Goal: a lattice thermal conductivity at 300 K of 9.74 W/(m K) for Li2Se (antifluorite), within 0.10 W/(m K), by adjusting the strain along [111] under uniaxial stress. All runs use PET-MAD-S 1.6 in UPET 0.3.1. In this workflow I am limited to the settings -2, -1, 0, +1 and +2 %.

The run at 0 % comes first and gives 11.35 W/(m K).
Since the result is too high and one point does not show the direction, I add a run at +1 %. It yields 10.75 W/(m K).
Drawing a straight line through the last two points, I expect the target at about +2.7 %. The run at +2 %, the nearest setting, gives 9.80 W/(m K).
The value is within the tolerance, which completes the search in three runs.